**Selecting among crystals of three elements by degree of spin polarisation near the Fermi level**

Among 15 crystals of three elements, we searched for one with a degree of spin polarisation near the Fermi level of 57.5 %, within 3.0 %, calculating the degree of spin polarisation near the Fermi level with TPSS in VASP 6.6.1 for one candidate at a time. The mean nearest-neighbour distance of each candidate, known from earlier calculations, is listed below.

| candidate | structure | mean nearest-neighbour distance (Å) |
|---|---|---|
| MnNi2Sn | Heusler | 2.5924 |
| Mn2CoPt | P4/mmm | 2.5377 |
| MnRh2Sn | Heusler | 2.7032 |
| Mn2CoPd | P4/mmm | 2.5369 |
| MnGaNi2 | I4/mmm | 2.5113 |
| Co3Rh3W2 | Amm2 | 2.5669 |
| MnNiP | P-62m | 2.2491 |
| CoNiSi2 | Pmm2 | 2.3434 |
| SrCo2P2 | I4/mmm | 2.3996 |
| MnAlCu2 | Heusler | 2.5426 |
| MnAlCo2 | Heusler | 2.4447 |
| MnGaPt2 | Heusler | 2.6742 |
| VBeFe2 | Heusler | 2.3620 |
| SrTi3O6 | R32 | 2.0195 |
| MnGaCo2 | Heusler | 2.4493 |

Candidates were chosen according to earlier findings for crystals of three elements, in which a larger mean nearest-neighbour distance mostly accompanied a lower degree of spin polarisation near the Fermi level. The calculation for SrTi3O6, the first candidate, yielded 94.3 %. Since the value exceeded the target, the next candidate was chosen with a larger mean nearest-neighbour distance. The calculation for MnNiP (2.2491 Å) yielded 56.8 %. After two runs, MnNiP was found to meet the target, with 56.8 %.